Crystals that contain lanthanum: selecting by formation energy

Which of these 16 crystals that contain lanthanum has a formation energy of -1.62 eV/atom, within 0.10 eV/atom? Each candidate is calculated in turn, with PBE in VASP 6.6.1.

Earlier calculations give the volume per atom of each candidate:

```
candidate             volume per atom (Å³)
La2AlAgAu4 (R-3m)                     22.7
BaLaRu2O6 (Fm-3m)                     12.9
LaTiFe2O6 (P3m1)                      11.7
La12Ni6Pb (Im-3)                      28.4
SrLaCuTeO6 (F-43m)                    13.3
LaRuBi2O6 (R3)                        15.5
LaMnCuGe2 (I-4m2)                     18.9
La3AlGa2O9 (P-3m1)                    11.7
LaSc6AlN8 (Pmm2)                      12.1
Li3LaAsP (P3m1)                       18.5
La6Co13Rh4 (Im-3m)                    16.9
La2ScTiO6 (P4/mmm)                    13.0
La2TmMn9Ga6 (P6/mmm)                  17.2
La2Ni7As4 (Pmn2_1)                    15.6
LiLaAg (P-6m2)                        24.9
La3Ga2Ni2 (Pbcm)                      22.6
```

In crystals that contain lanthanum, the formation energy is mostly higher where the volume per atom is larger. Earlier results show this, and we use it to choose.

First candidate: LaMnCuGe2, giving -0.50 eV/atom. Since the result is too high, the next candidate has a smaller volume per atom. This is La2ScTiO6, with 13.0 Å³. Its result: -3.26 eV/atom. Linear estimate from the last two results: a volume per atom of about 16.5 Å³. The nearest remaining candidate is La6Co13Rh4 (16.9 Å³). Result: -0.05 eV/atom. A straight line through the last two results puts the target at a volume per atom of about 15.0 Å³. Of the candidates left, LaRuBi2O6 comes nearest, at 15.5 Å³. It gives -1.54 eV/atom. That is close enough to -1.62 eV/atom. This crystal is the answer.